Search among crystals with the zinc-blende structure for a given effective hole mass

The question is which of 9 crystals with the zinc-blende structure has an effective hole mass of 0.16 mₑ, within 0.01 mₑ. The effective hole mass is calculated for one candidate at a time with SCAN in VASP.

From earlier calculations, band gap is available for every candidate and is given in the table below.

```
candidate  band gap (eV)
GaN                2.033
ZnSe               1.827
InP                0.992
BAs                1.414
AlSb               1.392
SiC                1.709
AlAs               1.749
AlP                1.917
CdSe               0.921
```

Since earlier results for crystals with the zinc-blende structure show that a larger effective hole mass is mostly found together with a larger band gap, the candidates were chosen accordingly.

Starting with AlP, a value of 0.36 mₑ is found.

As the result is above the target, InP was chosen next for its smaller band gap (0.992 eV). This gives 0.16 mₑ.

This crystal is thus the one that was sought, found after two runs.